The question is which biaxial strain in the (001) plane gives HfO2 (Pca2_1) a volume per atom of 11.35 Å³, within 0.02 Å³. It was answered by calculations with PBEsol in VASP. Bear in mind that we can only look at 0, +1, +2 and +3 %, since those are the settings for which runs can be done here.

The first run, at +1 %, gives 11.03 Å³.

The value so far is too low. Since stretching a crystal usually gives it more volume, the next setting to try is +3 %, which gives 11.35 Å³.

That meets the target within the tolerance, which ends the search after two runs.